The question is at which pressure the density of MgO (rock salt) reaches 3.53 g/cm³, within 0.01 g/cm³. Calculations with PBEsol in the unnamed code answer it. Calculations are available only at -2, -1, 0, 1.8, 4.2, 9, 18, 30, 45 and 60 GPa.

Starting at 0 GPa, the result is 3.58 g/cm³.

The value so far is too high. Since pressure raises the density, the next setting is -1 GPa, which gives 3.55 g/cm³.

A straight line through the last two runs reaches the target at about -1.7 GPa. The nearest available setting, -2 GPa, gives 3.53 g/cm³.

The search thus ends after three runs, the target of 3.53 g/cm³ being met within the tolerance.